Using CP2K 2026.2 with PBE, I determine at which share of Si replaced by Sn the density of Si5Ge3 (Cm) is 3.8 g/cm³, to within 0.2 g/cm³. The protocol allows runs at 0, 40, 60 and 80 % and at no other settings.

I start at 60 %. The result is 4.7 g/cm³.

Too high so far. Since a single point does not tell me the direction, I run at 80 % as well and obtain 5.0 g/cm³.

The last step went the wrong way, so I go to 0 %, on the other side. It gives 3.4 g/cm³.

The results at 0 % and 60 % bracket the target. Next I take 40 %, between the two, with a result of 4.4 g/cm³.

No available setting meets the tolerance. The target of 3.8 g/cm³ lies between the results for 0 % and 40 %, which are neighbouring settings, but neither result is close enough. The closer of the two is 0 %, at 3.4 g/cm³. A straight line between the two results reaches 3.8 g/cm³ at about 16 %.